**AlGa3O6 (R3): biaxial strain in the (0001) plane needed for a given minimum direct gap**

Goal: find the biaxial strain in the (0001) plane at which the minimum direct gap of AlGa3O6 (R3) reaches 3.220 eV, within 0.050 eV. Calculated with PBEsol in Quantum ESPRESSO 7.5. The available settings are 0, +1, +2 and +3 %. Nothing in between can be run.

First calculation at +2 % gives 3.080 eV. Under the target. A second setting is needed, 0 %. Result is 3.501 eV. From a straight line through the last two results: about +1.3 %. Nearest setting, +1 %, gives 3.336 eV. No setting meets the target. The target of 3.220 eV lies between the results for +1 % and +2 %. Neither result is within the tolerance. The closest is +1 %, with 3.336 eV. A straight line between the two results reaches 3.220 eV at about +1.5 %.